Finding the thickness of a film with (11-20) faces that gives MgTe (wurtzite) the wanted mean nearest-neighbour distance

I want to know at which thickness of a film with (11-20) faces the mean nearest-neighbour distance of MgTe (wurtzite) comes to 2.7713 Å, within 0.0010 Å. To find out, I run PBE calculations in VASP. I can only run the calculation at the following settings: 4.6, 6.9, 9.2 and 11.5 Å.

A run at 6.9 Å comes first, and it yields 2.7593 Å.

That is too low, and a single run does not tell me which way to go, so I make a second run at 4.6 Å. It gives 2.7467 Å.

The last step went the wrong way, so I try 9.2 Å, on the other side. It gives 2.7600 Å.

I am moving the right way but have not arrived yet. The next run, at 11.5 Å, gives 2.7711 Å.

With this I have reached 2.7713 Å within the tolerance, after four runs in all.